**Adjustment of the strain along a shortest lattice vector under uniaxial stress for a chosen minimum direct gap of GaSe (single layer)**

To find the strain along a shortest lattice vector under uniaxial stress that gives GaSe (single layer) a minimum direct gap of 1.872 eV within 0.008 eV, I ran a series of PBE calculations with VASP 6.6.1. I could run the calculations only at the following settings: -1, -0.5, 0, +0.5 and +1 %.

The starting point was +1 %, where the value came out as 1.826 eV. Since the first result, taken at the outermost setting, was too low, only one direction was left to explore. The next run used +0.5 % and returned 1.868 eV. With this value inside the tolerance, I ended the search, having made two runs.